To find a crystal with an ionisation energy of 4.596 eV (tolerance 0.040 eV) among 12 films that contain tellurium, we calculated candidates individually with r2SCAN in the unnamed code.

As a starting point, the following table gives the mean nearest-neighbour distance of each candidate from earlier calculations.

<table>
<tr><th>candidate</th><th>crystal structure</th><th>film</th><th>mean nearest-neighbour distance (Å)</th></tr>
<tr><td>AuSbTe(110)</td><td>C2/c</td><td>4.2 Å</td><td>2.6955</td></tr>
<tr><td>Sr5TeSe4(100)</td><td>I4/m</td><td>19.9 Å</td><td>3.0800</td></tr>
<tr><td>Cd2Hg3Te3Se2(010)</td><td>Cm</td><td>6.9 Å</td><td>2.6822</td></tr>
<tr><td>MgZn4Te5(11-20)</td><td>R3m</td><td>6.5 Å</td><td>2.6148</td></tr>
<tr><td>Zn5Te3S2(11-20)</td><td>R3m</td><td>4.1 Å</td><td>2.3810</td></tr>
<tr><td>HgZnTe2(11-20)</td><td>R3m</td><td>8.9 Å</td><td>2.6566</td></tr>
<tr><td>Sn3TeSe3S2(110)</td><td>–</td><td>8 Å, Te at the surface</td><td>2.5958</td></tr>
<tr><td>Ga2GeTe(110)</td><td>I-42d</td><td>8.4 Å</td><td>2.5015</td></tr>
<tr><td>GeSn4Te5(100)</td><td>I4</td><td>9.8 Å</td><td>2.8831</td></tr>
<tr><td>Zn4CdTe4Se(100)</td><td>Imm2</td><td>8.6 Å</td><td>2.5495</td></tr>
<tr><td>ThGeTe(100)</td><td>I4/mmm</td><td>4.2 Å</td><td>2.9242</td></tr>
<tr><td>ZnHg2TeS2(100)</td><td>Imm2</td><td>4.3 Å</td><td>2.3894</td></tr>
</table>

Among films that contain tellurium, a larger mean nearest-neighbour distance has mostly gone with a lower ionisation energy in earlier results. The search was guided by this relation.

Starting with HgZnTe2(11-20), we obtain an ionisation energy of 5.327 eV.

With the value above the target, we turned to ThGeTe(100), whose mean nearest-neighbour distance is larger at 2.9242 Å, giving 4.947 eV.

Next, Sr5TeSe4(100) was chosen for its larger mean nearest-neighbour distance of 3.0800 Å, since the previous value was too high. It yields 4.605 eV.

Accordingly, this is the crystal being sought, found after three runs.